Selecting a crystal from crystals of space group C2/m by its minimum direct gap

This part of the report searches 13 crystals of space group C2/m for one with a minimum direct gap of 2.050 eV, within 0.300 eV, and the minimum direct gap of each candidate is calculated in turn with GLLB-SC in GPAW. Before these calculations, the structures of the crystals had been relaxed with a different method, PBEsol.

The following table gives the mean atomic mass of each candidate, which was known before the search.

| candidate | mean atomic mass (u) |
|---|---|
| Y2Si2O7 | 31.45 |
| Ru3OsAs8 | 91.07 |
| TiO2 | 26.62 |
| TaNO | 70.32 |
| Li2CdSiO4 | 27.30 |
| Mg2P2O7 | 20.23 |
| Ti4Pb2O9F2 | 46.34 |
| GaIn3N4 | 58.78 |
| Pb6SeS5 | 123.54 |
| Rb2MoO4 | 47.27 |
| YAl3N4 | 28.23 |
| Si3GeO8 | 23.74 |
| Li5SbO5 | 21.50 |

Earlier results for crystals of space group C2/m show that those with a higher mean atomic mass mostly have a smaller minimum direct gap, and this trend was used to guide the choice of candidates.

The first calculation was done for Rb2MoO4, and the result is 7.042 eV. This is too high, so the next candidate should have a higher mean atomic mass: Pb6SeS5, with a mean atomic mass of 123.54 u, which gives 0.828 eV. The result is too low, which points to a lower mean atomic mass. The next candidate is therefore Ru3OsAs8, with a mean atomic mass of 91.07 u, and it gives 1.106 eV. Since the result is too low, I chose a crystal with a lower mean atomic mass next, namely TaNO (70.32 u), and it gives 4.249 eV. Because none of the untried candidates has a mean atomic mass between 70.32 u and 91.07 u, which is where the results and the search rule place the wanted crystal, we stopped after four runs. The closest value belonged to Ru3OsAs8, namely 1.106 eV.